### Target maximum gap near the Fermi level within a group of phosphorus-doped crystals

Among 16 phosphorus-doped crystals, which one has a maximum gap near the Fermi level of 2.351 eV, within 0.100 eV? LDA calculations in VASP 6.6.1 are run for one candidate at a time. The distance to the site's neighbours of each candidate is known from earlier calculations. The table lists them.

| candidate | crystal structure | defect | mean distance to neighbours (Å) |
|---|---|---|---|
| Al2CS | R3m | P-doped, −2% biaxial strain in the (0001) plane, cell of 28 atoms | 2.29 |
| SrCaO2 | R-3m | P-doped, cell of 28 atoms | 2.70 |
| GeC7 | P-43m | P-doped, cell of 64 atoms | 1.72 |
| C | diamond | P-doped, cell of 32 atoms | 1.71 |
| Si7Ge | R3m | P-doped, cell of 32 atoms | 2.33 |
| Si2Ge | P3m1 | P-doped, cell of 36 atoms | 2.32 |
| HfSeS | P3m1 | P-doped, +1.5% biaxial strain in the (0001) plane, cell of 27 atoms | 2.54 |
| GaAs | wurtzite | P-doped, cell of 36 atoms | 2.36 |
| Na2SiO3 | Cmc2_1 | P-doped, cell of 36 atoms | 2.18 |
| CdSe | zinc blende | P-doped, cell of 32 atoms | 2.46 |
| Zn4SeS3 | P3m1 | P-doped, cell of 32 atoms | 2.28 |
| Zn8SeS7 | P3m1 | P-doped, cell of 48 atoms | 2.27 |
| Zn4CdSe2S3 | R3m | P-doped, cell of 30 atoms | 2.28 |
| Na4Br2O | I4/mmm | P-doped, cell of 35 atoms | 2.57 |
| BN | wurtzite | P-doped, cell of 36 atoms | 1.78 |
| HfSiC2 | R3m | P-doped, cell of 28 atoms | 2.35 |

For phosphorus-doped crystals, earlier results indicate that the maximum gap near the Fermi level is mostly smaller where the distance to the site's neighbours is larger. The search uses this to decide which candidate to try. The first candidate is P-doped HfSiC2. Its maximum gap near the Fermi level is 0.968 eV. Too low, so the search moves to a smaller distance to the site's neighbours. P-doped BN has 1.78 Å and gives 3.985 eV. A straight line through the last two points meets the target near a distance to the site's neighbours of 2.09 Å. Among those left, P-doped Na2SiO3 is nearest with 2.18 Å. Its result is 2.312 eV. This crystal meets the target. Done.